**The formation energy across crystals of space group Pnma: finding a match**

Here the question is which crystal among 8 crystals of space group Pnma reaches a formation energy of −1.5066 eV/atom, within 0.0800 eV/atom. We calculate the formation energy candidate by candidate with LAK in VASP 6.6.1. For every candidate the mean nearest-neighbour distance is known from earlier calculations, and the table below summarises these values.

| candidate | mean nearest-neighbour distance (Å) |
|---|---|
| CsSrBr3 | 3.160 |
| NiGe | 2.358 |
| CsBaBr3 | 3.310 |
| Li2HIO | 1.706 |
| Li2HClO | 1.633 |
| CsSnBr3 | 3.054 |
| CsPbBr3 | 3.139 |
| IrGe | 2.486 |

The choice of candidates is guided by earlier results for crystals of space group Pnma, in which a larger mean nearest-neighbour distance mostly comes with a lower formation energy. As a first candidate we take CsSrBr3, which gives −2.4359 eV/atom. The result lies below the target. Following the rule of thumb, we pick a crystal whose mean nearest-neighbour distance is smaller, namely IrGe (2.486 Å), and obtain −0.3425 eV/atom. A straight line through the last two results puts the target at a mean nearest-neighbour distance of about 2.861 Å. Of the candidates left, CsSnBr3 is closest, at 3.054 Å. It gives −1.5289 eV/atom. This is close enough: CsSnBr3 gives −1.5289 eV/atom, which meets the target of −1.5066 eV/atom. In all, we needed three runs.